Here's the question. At what strain along [010] under uniaxial stress does the uniaxial stress of PtRhO4 (Cmmm) reach -1.9 GPa, within 0.4 GPa? We answer it with MACE-MPA-0 calculations in MACE. Runs are possible at -1.5, -0.75, +0.75 and +1.5 %. That's the full list.

At -1.5 %, the result is -4.3 GPa. That's our starting point. Right now we are too low. Here is the physics: more stretching needs more tensile stress. That points to -0.75 %. The result is -2.1 GPa. Close enough to -1.9 GPa. We can stop.